The work function of Al4RuOs (C2/m) should come to 3.182 eV (tolerance 0.002 eV). The thickness of a film with (100) faces is varied, and each setting is calculated with PBE in CP2K. Runs can be done only at 4.2, 8.4, 12.5 and 16.7 Å.

First run at 4.2 Å: 3.419 eV. Too high on the first run, which already used an extreme setting. The remaining choices all lie on one side. Trying 8.4 Å: 3.193 eV. Moving further in the same direction, to 12.5 Å, gives 3.181 eV. This meets the target of 3.182 eV. Search ends.